# The share of Cd replaced by Hg at which ZnCd2Te3 (Cc) reaches the wanted density

To find the share of Cd replaced by Hg that gives ZnCd2Te3 (Cc) a density of 5.659 g/cm³ (within 0.070 g/cm³), I ran UPET with PET-MAD-S 1.6 at several settings. Keep in mind that the settings are limited to 0, 25, 50, 75 and 100 %.

The starting point was 50 %, which gave 6.412 g/cm³. That is too high. One run doesn't tell which way to go, so I ran a second one at 100 %. It gave 7.138 g/cm³. That step made it worse. I tried 25 % on the opposite side. The result was 6.046 g/cm³. That went the right way, but not far enough. Next was 0 %, further on. It gave 5.681 g/cm³. This lies within the tolerance of the target. The search took four runs.